The strain normal to the plane of AgF (CsCl type) depends on the biaxial strain in the (001) plane. We look for the biaxial strain in the (001) plane that gives 1.299 %, within 0.200 %. For this we run SCAN calculations in VASP 6.6.1. Settings in between cannot be run. The allowed settings are -2, -1, +1 and +2 %.

At -2 %, the first run gives 2.494 %. Our value is too high. It is known that a crystal that is stretched in a plane usually gets thinner across it. This points to +1 % as the next setting. With +1 %, the value is -1.213 %. A linear estimate from the last two runs points to about -1.0 %. We take the nearest setting, -1 %. The result is 1.223 %. The value lies within the tolerance. We stop after three runs.